Suppose we need the lattice parameter c of SiGeO4 (I-4) to be 8.27 Å, within 0.07 Å. Calculations with PBEsol in Quantum ESPRESSO tell us which share of O replaced by S achieves this. Calculations are available only at the following settings: 0, 25, 50, 75 and 100 %.

At 0 %, the first run gives 7.44 Å.

The opening run was placed at the edge of the range of settings. Its result fell short of the target, which leaves only the settings on one side to explore. Moving to 50 % gives 8.26 Å. The result lies within the tolerance of the target value, so no further runs are needed.